From 12 crystals of space group R-3m, a crystal with a longitudinal speed of sound of 5.89 km/s, within 0.20 km/s, is to be found. Candidates are calculated singly with PET-MAD-S 1.6 in UPET 0.3.1.

The following table gives the mean atomic mass of each candidate, known in advance.

```
candidate   mean atomic mass (u)
ScHfN2                        63
Nb5CN4                        53
Cd2NF                         64
SnPb6Se7                     137
CdAu4                        180
CsRbCl2                       72
Hf5C2N3                       96
Zr5C2N3                       52
Zr2HfTa2N5                    79
ScZrN2                        41
Hf5SiN8                       74
Ti5C2N3                       31
```

The choice is guided by a trend seen in earlier results for crystals of space group R-3m: as the mean atomic mass rises, the longitudinal speed of sound mostly falls.

For Zr5C2N3, the first candidate, the longitudinal speed of sound comes out as 7.79 km/s.

Too high. A higher mean atomic mass is chosen next, that of Zr2HfTa2N5 (79 u), which yields 5.81 km/s.

The crystal sought is thus identified after two runs.